Goal: an ionisation energy of 8.57 eV, within 0.20 eV, among 13 films with (110) faces. Candidates are run singly with PBE in Quantum ESPRESSO. Earlier calculations give the band gap for each candidate:

```
candidate        crystal structure                     film  band gap (eV)
V2Mn2O7(110)                  C2/m                    5.1 Å          1.141
ZrO2(110)                 I4_1/amd                    5.7 Å          3.921
B7As2P5(110)                     –  11 Å, As at the surface          0.346
InN(110)               zinc blende                    8.9 Å          0.425
Ba2AgSb(110)               Heusler                   11.8 Å          0.202
Li2O(110)             antifluorite                   11.5 Å          3.412
Ba2InBi(110)                  Amm2                    7.2 Å          0.176
Mg2SO(110)                  P4/mmm                    4.9 Å          3.051
ZnGeP2(110)                  I-42d                    3.9 Å          1.321
MgZnTe2(110)                Pmc2_1                    3.9 Å          2.453
SrCa2Cl2F4(110)                  –  10 Å, Cl at the surface          5.501
RbAu(110)                CsCl type                    8.9 Å          0.925
MgHfN2(110)                  I-42d                    3.4 Å          1.195
```

Among films with (110) faces, a larger band gap has mostly gone with a higher ionisation energy in earlier results. The search uses this to choose candidates.

V2Mn2O7(110) is calculated first and gives 6.01 eV.

ZrO2(110) follows, chosen for its larger band gap of 3.921 eV. Result: 6.70 eV.

The result is below target. Next is SrCa2Cl2F4(110), with a larger band gap of 5.501 eV, giving 8.53 eV.

The result lies within the tolerance, so the search stops at this crystal.